Controlling the Debye temperature of AlInO3 (R3m) with the biaxial strain in the (0001) plane

The question here is at which biaxial strain in the (0001) plane the Debye temperature of AlInO3 (R3m) comes to 579.0 K, to within 1.0 K. Calculations with PBEsol in Quantum ESPRESSO are used to find it. Only the following settings can be computed: -2.4, -1.2, 0, +1.2 and +2.4 %.

Our starting point is 0 %. There the result is 587.1 K.

The result exceeds the target, and we do not yet know which way to go. So we try +1.2 %, where the value is 579.2 K. This is within the tolerance, so the search ends here.